Calculations with SevenNet-l3i5 in SevenNet 0.13.0 were run for Co (hcp) to find the biaxial strain in the (0001) plane giving a mean nearest-neighbour distance of 2.425 Å, within 0.004 Å. Runs could be carried out only at -4.5, -3, -1.5 and 0 %.

A first run was made at 0 %. It gave 2.466 Å. Because stretching a crystal usually moves its atoms apart, a value that was too high pointed towards -1.5 %. The run at -1.5 % gave 2.457 Å.

Since the last step had not gone far enough, the next run was at -3 %. The result was 2.423 Å. This was within the tolerance, and the search ended there. By interpolating between the runs, we estimated that exactly 2.425 Å lay at about -2.91 %.